Goal: the pressure at which the lattice parameter c of ZnNiCu2 (P4/mmm) reaches 3.6736 Å, within 0.0040 Å. Calculations use PBE in VASP 6.6.1. The choice is limited to 0, 4, 8 and 12 GPa. Runs at other settings are not possible.

The search starts at 0 GPa, which gives 3.7056 Å. The result is too high. From physics, pressure usually shortens the lattice parameters. That points to 4 GPa as the next setting. 4 GPa gives 3.6747 Å. This lies within the tolerance. The search ends.